The aim is to find the biaxial strain in the (111) plane at which the density of Li2AuSn (F-43m) reaches 7.89 g/cm³, to within 0.03 g/cm³. This is answered with PBEsol calculations in VASP. Runs may be carried out at -2.4, -1.2, 0, +1.2 and +2.4 %, and at no other settings.

Starting at 0 % yields 8.21 g/cm³. It is known that stretching a crystal usually lowers its density. With the present value too high, the search therefore moves to +2.4 %, which returns 7.89 g/cm³. This falls within tolerance, so the search is complete after two runs.